### The volume per atom of crystals with the spinel structure: locating a crystal with a wanted value

Here it is shown how one of 9 crystals with the spinel structure can be found with a volume per atom within 0.30 Å³ of 19.30 Å³. Each calculation is made with PBEsol in VASP and covers a single candidate.

Before the search is started, the mean atomic mass is known for every candidate, as shown below.

| candidate | mean atomic mass (u) |
|---|---|
| In2CuO4 | 51.03 |
| Al2HgS4 | 54.68 |
| LiTi2Te4 | 87.58 |
| LiTi2S4 | 32.99 |
| LiTi2Se4 | 59.79 |
| Mn2ZnSe4 | 70.16 |
| K2MoO4 | 34.02 |
| KMo2O4 | 42.14 |
| LiMn2O4 | 25.83 |

For crystals with the spinel structure, the mean atomic mass and the volume per atom have mostly risen together in earlier results: a higher mean atomic mass went with a larger volume per atom. The next candidate is chosen on this basis.

The calculation is first made for LiTi2Se4, giving 20.83 Å³.

A lower mean atomic mass should bring the value down, so Al2HgS4 is chosen, with 54.68 u. Its result is 19.38 Å³.

With this crystal the target is reached, so no further candidates need to be calculated.